Search over pressure for a target mean nearest-neighbour distance in PtMo3 (Pm-3n)

The task for PtMo3 (Pm-3n) is to find the pressure that brings its mean nearest-neighbour distance to 2.5305 Å, within 0.0030 Å, using PET-MAD-S 1.6 calculations in UPET. We can run at 0, 5, 10 and 20 GPa, with nothing in between.

At 0 GPa, the first calculation returns 2.5670 Å. Current result is too high, and pressure usually brings the atoms closer together. That points to 5 GPa, which comes out at 2.5476 Å. Drawing a straight line through the two latest results puts the target at about 9.4 GPa, so 10 GPa is used as the nearest available setting. Result: 2.5300 Å. This meets the tolerance. Search finished.